Using VASP with PBE+D3(BJ), we search for the number of layers at which the energy above the bulk of PtSeS (P3m1) equals 0.747 J/m² within 0.003 J/m². The runs are restricted to 1, 2, 3 and 4 layers, and no other settings can be used.

The first run, at 3 layers, gives 0.740 J/m².

This lies below the target, and one point alone does not tell us which way to move. At 4 layers we obtain 0.747 J/m².

The target of 0.747 J/m² is met within the tolerance, and the search ends here.